Finding a suitable effective hole mass among crystals of space group Cm that contain nitrogen

This page records a search among 13 crystals of space group Cm that contain nitrogen for an effective hole mass of 0.811 mₑ (tolerance 0.050 mₑ). Each candidate was calculated individually with PBEsol as implemented in the unnamed code.

Earlier calculations provide the band gap for every candidate, as given in the following table.

| candidate | band gap (eV) |
|---|---|
| InBN2 | 0.9 |
| Y3ScGa2N6 | 1.7 |
| Y2ScAlN4 | 0.5 |
| Al2Ga3InAs4N2 | 0.7 |
| Y2ScGa2InN6 | 1.4 |
| YGa3N4 | 1.3 |
| Ga6PN5 | 0.5 |
| CuAg2Se2C3SN3 | 1.8 |
| Al2GaIn3N6 | 0.6 |
| SiGe3Sn2N8 | 1.1 |
| Y3Ga2InN6 | 1.3 |
| ScGa2B3N6 | 2.4 |
| YSc4InN6 | 0.6 |

For crystals of space group Cm that contain nitrogen, earlier results indicate that the effective hole mass is mostly larger where the band gap is larger. The choice of candidates follows this tendency. A first calculation on YGa3N4 yields 1.688 mₑ. The next candidate is Y2ScAlN4, selected for its smaller band gap of 0.5 eV, since the previous value was too high. Its result is 0.610 mₑ. As the result falls short of the target, the search moves to a larger band gap. The next candidate, Al2Ga3InAs4N2 (0.7 eV), yields 0.503 mₑ. Against the rule of thumb, Al2Ga3InAs4N2 takes the result further from the target. This indicates that the band gap does not account for everything, and the search is continued. To raise the result, a candidate with a larger band gap is needed. SiGe3Sn2N8, at 1.1 eV, gives 0.831 mₑ. Since the value is within the tolerance, this crystal is identified as the one sought, and no further candidates need to be examined.